In this section I try to find which of 12 crystals of space group P3m1 has a formation energy of −0.90 eV/atom to within 0.08 eV/atom, calculating the formation energy of one candidate after another with PBEsol in SIESTA.

The table below lists the known mean atomic mass of all the candidates.

| candidate | mean atomic mass (u) |
|---|---|
| Mg3CdTeS3 | 51.1 |
| MnFeNi | 56.5 |
| AlInB4N6 | 22.4 |
| Mn3Cu3BiSb2 | 89.8 |
| ZnGeAsN | 56.7 |
| Zr4Hf2B5C | 65.7 |
| InBN2 | 38.4 |
| Y2Sc3InN6 | 42.6 |
| TiRuMo2N4 | 49.6 |
| Y2Sc3GaN6 | 38.9 |
| In3SbP2 | 88.0 |
| Y2Sc3AlN6 | 35.3 |

Among crystals of space group P3m1, previous results suggest that when the mean atomic mass is higher, the formation energy is mostly higher too, so this relation was used to select candidates. The search begins with Zr4Hf2B5C, for which the calculation gives −0.56 eV/atom. This is too high, so the next candidate should have a lower mean atomic mass: ZnGeAsN, with a mean atomic mass of 56.7 u, which gives 0.20 eV/atom. Contrary to the rule of thumb, the result for ZnGeAsN went away from the target, showing that the mean atomic mass is not all that counts, and so the search carries on. Since the result is too high, I chose a crystal with a lower mean atomic mass next, namely Y2Sc3AlN6 (35.3 u), and it gives −2.03 eV/atom. As this is too low, a crystal with a higher mean atomic mass was needed, so MnFeNi (mean atomic mass of 56.5 u) came next and gave 0.03 eV/atom. Drawing a straight line through the last two results, the target would be reached at a mean atomic mass of about 46.9 u, so the nearest remaining candidate, TiRuMo2N4 (49.6 u), was calculated next and gives −0.89 eV/atom. This meets the target of −0.90 eV/atom within the tolerance, so the search ends with this crystal after five runs.